Runs with HSE06 in VASP 6.6.1 were used to locate the biaxial strain in its plane at which the ionisation energy of ZrBrN (single layer) equals 7.00 eV to within 0.01 eV. Before these calculations, the structures had been relaxed with PBEsol. The set of possible settings is fixed: -2, -1, 0, +1 and +2 %.

Starting at +1 %, the result is 6.95 eV.

That is too low, and one run does not show which way to go, so the second run is at +2 %. It gives 7.00 eV.

That meets the target within the tolerance, and the search ends there.